# Searching sheets that contain iodine for a wanted electron affinity

Which of 10 sheets that contain iodine has an electron affinity of 1.86 eV, within 0.09 eV? We calculate the electron affinity with HSE06@PBE in GPAW, one candidate at a time. The structures used here come from an earlier relaxation with r2SCAN+D3(BJ). Each candidate's band gap has been calculated before. The values are listed below.

| candidate | form | band gap (eV) |
|---|---|---|
| PbI2 | 2 layers | 3.113 |
| NbI2O | 2 layers | 1.684 |
| BiIO | 3 layers | 2.300 |
| CdI2 | 3 layers | 3.143 |
| HgI2 | 2 layers | 2.428 |
| LaI3 | single layer | 5.138 |
| SnPbI6 | single layer | 1.519 |
| BiSbI6 | single layer | 2.947 |
| LaIO | 2 layers | 5.267 |
| Mg4I5Br3 | single layer | 4.716 |

In sheets that contain iodine, band gap and electron affinity mostly move in opposite directions: a larger band gap goes with a smaller electron affinity. Earlier results show this, and we use it here.

1. First candidate: BiSbI6. Result: 3.69 eV.
2. This is too high. So the next crystal should have a larger band gap. We take LaIO, with band gap 5.267 eV. It gives 1.87 eV.

So this is the crystal we were looking for.